### Finding the share of In replaced by Al that gives Ga2In6Te3Se5 (Pm) a set lattice parameter a

The question is which share of In replaced by Al brings the lattice parameter a of Ga2In6Te3Se5 (Pm) to 6.696 Å, within 0.020 Å. Each run uses PBE+D3(BJ) in GPAW 26.7.0. Available settings for runs: 0, 16.7, 66.7, 83.3 and 100 %, and none in between.

A first calculation at 83.3 % yields 6.764 Å. That is too high, and one run does not show which way to go. A second run at 66.7 % gives 6.806 Å. The last step went the wrong way, so 100 %, on the other side, is next. It gives 6.699 Å. The result lies within tolerance, and the search is complete after three runs.